# The elastic constant C12 as a search criterion across crystals that contain germanium

We search 10 crystals that contain germanium for an elastic constant C12 of 151.6 GPa. The tolerance is 7.0 GPa. Candidates are calculated one after the other with PET-OMat-S in UPET. For each candidate, the volume per atom is known from earlier calculations. The values are as follows.

```
candidate  structure  volume per atom (Å³)
TiGeSnC         P3m1                 19.03
Ti3MoGe2       P-3m1                 15.51
Si7Ge4C3         R3m                 16.36
Mn6SiGe       P4/mmm                 11.97
Mo6Si2Ge       P-62m                 14.99
MnGa2GeO6      P-6m2                 11.47
BeGeAs2        I-42d                 20.32
Ge5Se4S         R-3m                 22.21
SiGe5N8          I-4                 11.31
Zr6GeBi2       P-62m                 22.89
```

Earlier results for crystals that contain germanium show that a larger volume per atom mostly goes with a lower elastic constant C12. This guides the choice.

The search begins with Si7Ge4C3, which gives 46.8 GPa. Since the value is too low, we try MnGa2GeO6. Its volume per atom of 11.47 Å³ is smaller. The result is 222.7 GPa. Since the value is too high, we try Ti3MoGe2. Its volume per atom of 15.51 Å³ is larger. The result is 146.8 GPa. It meets the target within the tolerance. The search ends after three runs.